We calculate the longitudinal speed of sound of 10 crystals of space group R3m one by one with PBE in the unnamed plane-wave code until one reaches 3.741 km/s within 0.070 km/s.

The following table shows the volume per atom of each candidate, taken from earlier calculations.

```
candidate	volume per atom (Å³)
GaInAs2	26.656
Zn3Be2Te3Se2	24.464
Sn4Se3S5	25.855
GaInP2	23.649
GaIn3As2P2	26.539
ScZnTlO4	13.618
GaInSb2	33.321
Sn4Se7S	27.707
ZnGaTlO4	12.748
CaSiGe	23.441
```

For crystals of space group R3m, earlier results link a larger volume per atom to a mostly lower longitudinal speed of sound, and the search relies on this link. Our first calculation, for CaSiGe, gives a longitudinal speed of sound of 5.815 km/s. Since the result is too high, the next candidate has a larger volume per atom. We choose GaInSb2 (33.321 Å³) and obtain 3.612 km/s. To bring the result up, we take a crystal with a smaller volume per atom, namely Sn4Se7S at 27.707 Å³. Its result is 3.298 km/s. The result for Sn4Se7S goes against the rule of thumb and away from the target, showing that the volume per atom does not settle the question alone. We continue with Zn3Be2Te3Se2, whose volume per atom is smaller at 24.464 Å³, because the last result is too low. This yields 4.173 km/s. Drawing a straight line through the two latest results, we expect the target at a volume per atom of about 26.065 Å³. We take Sn4Se3S5, at 25.855 Å³ the closest left, and obtain 3.730 km/s. With this value within the tolerance, the search has found its crystal after five runs.